Calculations with PBEsol in Quantum ESPRESSO serve to locate the biaxial strain in the (001) plane at which Sc5GaN6 (C2/m) reaches a band gap of 0.37 eV, within 0.01 eV. The available settings were limited to 0, +1, +2 and +3 %.

At +1 %, the first run yields 0.33 eV. This is too low, and one run does not show which way to go, so a second run is made at 0 %. It gives 0.37 eV. Here the target of 0.37 eV is met within the tolerance, after two runs in total.